The task is to find, among 11 crystals that contain aluminium, a crystal whose formation energy is -1.89 eV/atom within 0.08 eV/atom. Each candidate is calculated in turn with PBEsol, using Quantum ESPRESSO 7.5. The following table lists the mean nearest-neighbour distance of the candidates, as found in earlier calculations.

| candidate | structure | mean nearest-neighbour distance (Å) |
|---|---|---|
| Sc5AlN6 | P2/m | 2.184 |
| AlSbP2Cl2 | P2/m | 2.378 |
| SrAl2B2O7 | R32 | 1.550 |
| TiAlCoCu | Pmm2 | 2.401 |
| AlCuS2 | I-42d | 2.268 |
| Al4CuRu | I422 | 2.541 |
| AlCu3 | P6_3/mmc | 2.553 |
| GaAlSb2 | P2/m | 2.591 |
| AlSbP2 | P3m1 | 2.428 |
| ZnAl4Cu | I422 | 2.551 |
| Zr6AlSiC4 | P-6m2 | 2.383 |

In earlier results for crystals that contain aluminium, those with a larger mean nearest-neighbour distance have mostly had a higher formation energy, so we choose candidates with this in mind.

Take GaAlSb2 first. Its calculated formation energy is 0.00 eV/atom.

That is too high, so we turn to a crystal with a smaller mean nearest-neighbour distance: AlCuS2, whose mean nearest-neighbour distance is 2.268 Å. It gives -0.84 eV/atom.

Too high, so a smaller mean nearest-neighbour distance is wanted. We take Sc5AlN6 (2.184 Å), which yields -1.93 eV/atom.

With this result we have found the crystal sought, and the search ends.